For Ga6PN5 (Cm), the volume per atom depends on the biaxial strain in the (001) plane. This search finds the biaxial strain in the (001) plane that gives a volume per atom of 12.786 Å³, within 0.020 Å³. The calculations are done with PET-MAD-S 1.6 in UPET. Calculations are restricted to the settings 0, +1, +2 and +3 %.

At 0 %, the first run gives 12.624 Å³.

The current value is too low. It is known that stretching a crystal usually gives it more volume. The search therefore moves to +1 %, which gives 12.776 Å³. The target of 12.786 Å³ is reached within the tolerance. The search stops after two runs.